## Picking one of the crystals that contain nickel by its maximum atomic spin moment

Among 10 crystals that contain nickel, which one comes to a maximum atomic spin moment of 2.7 μB, within 0.1 μB? To find out, PBEsol calculations are run in FLEUR MaX-R8.1, one crystal at a time. All structures used here come from an earlier relaxation with PBE. The table below collects the density of states near the Fermi level for every candidate, as found in earlier calculations.

| candidate | structure | DOS within 0.2 eV of the Fermi level (states/eV per atom) |
|---|---|---|
| Mn2Ni3Pd3 | P-4m2 | 0.93 |
| FeCo2Ni | R-3m | 1.20 |
| MnNiSb | half-Heusler | 0.25 |
| Ni3Pt | P2/m | 1.44 |
| Fe4Ni | R-3m | 1.05 |
| MnNiGe | P6_3/mmc | 0.72 |
| GaNi3 | Cu3Au type | 1.06 |
| Mn2ZnNi | P4/mmm | 0.72 |
| Fe3Co2Ni | Cmmm | 1.04 |
| PrNi2Sb2 | I4/mmm | 3.19 |

The choice is guided by a trend seen earlier for crystals that contain nickel. Those with a higher density of states near the Fermi level mostly show a smaller maximum atomic spin moment.

First calculated: FeCo2Ni, giving 2.5 μB.

That is below the target, so the next candidate has a lower density of states near the Fermi level: GaNi3, at 1.06 states/eV per atom. It gives 0.2 μB.

The calculation for GaNi3 moved away from the target. The density of states near the Fermi level does not decide everything, and the search continues from here. Since the value lies below the target, we take MnNiSb, whose density of states near the Fermi level is lower at 0.25 states/eV per atom. Its result is 3.7 μB.

Too high, so a higher density of states near the Fermi level is wanted next. Fe3Co2Ni, with 1.04 states/eV per atom, gives 2.8 μB.

So this crystal meets the target 2.7 μB, and no further candidates need to be checked.